## Finding the biaxial strain in the (0001) plane that gives GaBPN (P-6m2) a chosen mean nearest-neighbour distance

Which biaxial strain in the (0001) plane gives GaBPN (P-6m2) a mean nearest-neighbour distance of 1.8404 Å, within 0.0020 Å? To find out, we calculate the mean nearest-neighbour distance with LDA in Quantum ESPRESSO at several settings. We can carry out runs at -1, -0.5, 0, +0.5 and +1 % and at no other settings.

The first run, at 0 %, gives 1.8313 Å. So far the value is too low. Physics gives a clear hint here: stretching a crystal usually moves its atoms apart. Following that hint, we move to +0.5 % and obtain 1.8404 Å. This is within the tolerance, and the search ends here after two runs.